For Zn2Cd3HgS6 (Cm), the strain along [100] under uniaxial stress is sought at which the density amounts to 5.10 g/cm³, with a tolerance of 0.01 g/cm³. Calculations with Stillinger-Weber in LAMMPS 22 Jul 2025 serve to find it. The settings open to calculation are restricted to -1.2, 0, +1.2 and +2.4 %.

At 0 %, the first run yields 5.16 g/cm³.
The value obtained so far is too high. Since stretching a crystal usually lowers its density, the next run is made at +1.2 %, which gives 5.13 g/cm³.
From a straight line through the two most recent results, the target is expected at about +2.4 %. At +2.4 %, the closest setting available, 5.10 g/cm³ is obtained.
This is within the tolerance, and the search ends.

The runs described above are listed in the table below in the order in which they were carried out.

```
strain (%)  density (g/cm³)
0                      5.16
1.2                    5.13
2.4                    5.10
```